Tuning Ba2IrO4 (I4/mmm) to a set density of states near the Fermi level through the biaxial strain in the (001) plane

For Ba2IrO4 (I4/mmm), the biaxial strain in the (001) plane is changed until the density of states near the Fermi level comes to 0.57 states/eV per atom, within 0.01 states/eV per atom. Method: r2SCAN. Program: VASP. Runs are available only at -2, -1, 0, +1 and +2 %.

First run: 0 %, giving 0.52 states/eV per atom. The value is below the target. With one run the direction is not known, so the second run is at −2 %. Result: 0.48 states/eV per atom. A linear estimate from the last two runs puts the target at about +2.5 %. The next run is at +2 %, the nearest setting. Result: 0.57 states/eV per atom. This is within the tolerance. The search ends.

Runs, in the order made:

```json
[
  {"strain (%)": 0, "DOS within 0.2 eV of the Fermi level (states/eV per atom)": 0.52},
  {"strain (%)": -2, "DOS within 0.2 eV of the Fermi level (states/eV per atom)": 0.48},
  {"strain (%)": 2, "DOS within 0.2 eV of the Fermi level (states/eV per atom)": 0.57}
]
```